At what thickness of a film with (11-20) faces does the mean nearest-neighbour distance of CaLi4MgSi2 (R3m) reach 2.624 Å, within 0.003 Å? We answer this with calculations using PET-OMat-S in UPET. Only the following settings are available for runs: 4.5, 6.7, 9 and 11.2 Å.

Starting at 4.5 Å, we find 2.652 Å. The result at the extreme setting exceeds the target, which leaves settings on a single side. Of these, 9 Å is the next to run, and it returns 2.614 Å. Since the target falls between the values at 4.5 Å and 9 Å, the next run is at 6.7 Å, in between. The result is 2.622 Å. We have reached the target of 2.624 Å within the tolerance, which ends the search.